The task is to find which of 13 films with (010) faces has an electron affinity of 3.9 eV, within 0.1 eV. Single-candidate runs with LDA in VASP 6.6.1 are used.

Earlier calculations give the following values of the band gap for the candidates.

| candidate | crystal structure | film | band gap (eV) |
|---|---|---|---|
| Pt2TeSeS2(010) | Cm | 3.8 Å | 0.4 |
| Ga3AlN4(010) | Cm | 6.3 Å | 2.1 |
| SiGeSnN4(010) | P2_1/m | 7.8 Å | 0.2 |
| Nb2O5(010) | Pmmn | 19.3 Å | 0.9 |
| GeSnS2(010) | Cm | 3.9 Å | 1.1 |
| AlIn2Sb2As(010) | Imm2 | 19.8 Å | 0.4 |
| ZrO2(010) | P2_1/c | 5.2 Å | 2.2 |
| Al3GaSbAs3(010) | Cm | 8.1 Å | 0.9 |
| MgZn2S3(010) | Cc | 11.5 Å | 2.6 |
| Ge2SiN4(010) | P2_1/m | 7.5 Å | 1.0 |
| AlGa2In2As5(010) | Cm | 6.1 Å | 0.2 |
| Ta2O5(010) | Cmmm | 19.3 Å | 0.9 |
| Ga2Te3(010) | Cc | 14.2 Å | 0.4 |

Among films with (010) faces, a larger band gap mostly goes with a smaller electron affinity, according to earlier results. The choice of the next candidate follows this trend. The search begins with AlGa2In2As5(010), for which the calculated electron affinity is 5.0 eV. The value is above the target. The next candidate, GeSnS2(010), has a larger band gap (1.1 eV) and gives 4.0 eV. This is within the tolerance of the target, so this crystal is the one sought.